# Adjusting the biaxial strain in the (0001) plane to set the Fermi velocity of ZrMoN2 (P-6m2)

Calculations at the r2SCAN level in VASP were used to locate the biaxial strain in the (0001) plane at which ZrMoN2 (P-6m2) attains a Fermi velocity of 4.55 ×10⁵ m/s, to within 0.01 ×10⁵ m/s. Runs can be carried out only at -0.5, 0, +0.5 and +1 %, with no intermediate settings.

At -0.5 %, the initial run returns 4.71 ×10⁵ m/s. With the first run placed at one end of the range of settings and its result too high, all remaining candidates lie on a single side. Among them, +0.5 % comes next, and it gives 4.58 ×10⁵ m/s. The last step went in the right direction but not far enough, so we continued further to +1 %, which gives 4.55 ×10⁵ m/s. With this result inside the tolerance, the search stops, having taken three runs in total.

Each of the runs mentioned above appears in the table below, which preserves the order of execution.

```
strain (%)  mean Fermi velocity (×10⁵ m/s)
-0.5                                  4.71
0.5                                   4.58
1                                     4.55
```